This problem asks for the shear strain between [0001] and [11-20] that brings the minimum direct gap of AlGaInAs3 (P3m1) to 0.209 eV, within 0.004 eV. Each run is a revPBE+D3(BJ) calculation in Quantum ESPRESSO. The crystal structures had been relaxed with PBEsol before these calculations. Calculations can be carried out only at the following settings: 0, +1.8, +3.6 and +5.4 %.

Starting at 0 %, the calculation gives 0.296 eV. The first run, at the extreme setting, gave a value that was too high, which leaves only one direction open. The run at +3.6 % comes next and yields 0.252 eV. Since the last step went the right way but fell short, the next run is at +5.4 %. It yields 0.209 eV. This is within the tolerance, and the search ends here.